Using SIESTA 5.4.2 and LDA, we search for the share of S replaced by Br at which HfTeS (sheet) reaches a density of states near the Fermi level of 0.266 states/eV per atom within 0.004 states/eV per atom. These values were computed on structures relaxed beforehand with r2SCAN. Calculations are available only at the following settings: 0, 8.33, 12.5 and 25 %.

At 25 %, the first result is 0.361 states/eV per atom. Here the first result is too high, and it came from an extreme setting. That leaves settings on one side only. Taking 8.33 % next, we obtain 0.259 states/eV per atom. Since the target falls between the values at 8.33 % and 25 %, the next run is at 12.5 %, between the two. The result is 0.279 states/eV per atom. Since 8.33 % and 12.5 % are neighbours and their results straddle 0.266 states/eV per atom without either falling within the tolerance, no available setting fits. The best we can do is 8.33 %, at 0.259 states/eV per atom. Drawing a straight line between the two results, the target is reached at about 9.8 %.